Which of these 9 crystals of space group Fddd has a formation energy of -1.505 eV/atom, within 0.030 eV/atom? We calculate the formation energy one candidate at a time with MACE-MPA-0 in MACE. Earlier calculations give the mean nearest-neighbour distance of each candidate. The table below lists them.

| candidate | mean nearest-neighbour distance (Å) |
|---|---|
| MnSn2 | 2.7961 |
| In2Ru | 2.8398 |
| In2Ir | 2.7589 |
| Na2SeO4 | 1.8762 |
| WSi2 | 2.5483 |
| LiAuTe | 2.6968 |
| RbRu2Ge2 | 2.6193 |
| Al2Ru | 2.5797 |
| NbSi2 | 2.5957 |

Earlier results for crystals of space group Fddd show that those with a larger mean nearest-neighbour distance mostly have a higher formation energy. We use this to choose the next candidate.

1. We start with LiAuTe: -0.538 eV/atom.
2. Above the target, so a smaller mean nearest-neighbour distance is next: Na2SeO4 with 1.8762 Å. Result: -1.510 eV/atom.

That is close enough to -1.505 eV/atom. This crystal is the answer, and the search took two runs.